Formation energy across crystals that contain tantalum: a targeted search

Among 14 crystals that contain tantalum, one is sought whose formation energy lies within 0.10 eV/atom of −0.81 eV/atom. Each candidate is calculated in turn with PBE in the unnamed plane-wave code. The table below lists the mean nearest-neighbour distance of each candidate, taken from earlier calculations.

| candidate | mean nearest-neighbour distance (Å) |
|---|---|
| HfTiTaNbO8 (P-1) | 2.02 |
| SrLi2Ta2O7 (I4/mmm) | 2.05 |
| Y2TaSbO8 (Cm) | 2.02 |
| Ta3Co2NiSi3 (P3m1) | 2.40 |
| Na2TaNbO6 (P4/m) | 2.10 |
| Ti3Ta3Si2C4 (P3m1) | 2.24 |
| TaWSi2Ge2 (Amm2) | 2.69 |
| TaCo8NiW2 (Pmm2) | 2.53 |
| TaAlO4 (P1) | 1.83 |
| HfTa2Nb3N6 (Cm) | 2.19 |
| TaAlSn2O6 (P4/mmm) | 2.08 |
| TaNbN2 (P4/mmm) | 2.21 |
| Ta3C2 (P6_3/mmc) | 2.18 |
| TaWTe8 (P422) | 2.85 |

For crystals that contain tantalum, previous results show that the formation energy is mostly higher where the mean nearest-neighbour distance is larger. The next candidate is chosen with this in mind. First to be calculated is TaAlSn2O6, with −2.10 eV/atom. Below target. Next: Ta3Co2NiSi3, larger mean nearest-neighbour distance (2.40 Å). Result: −0.33 eV/atom. The last two results, taken on a straight line, point to a mean nearest-neighbour distance of about 2.31 Å. The next candidate is therefore Ti3Ta3Si2C4 (2.24 Å), giving −0.77 eV/atom. The crystal sought has thus been found, and the search is complete.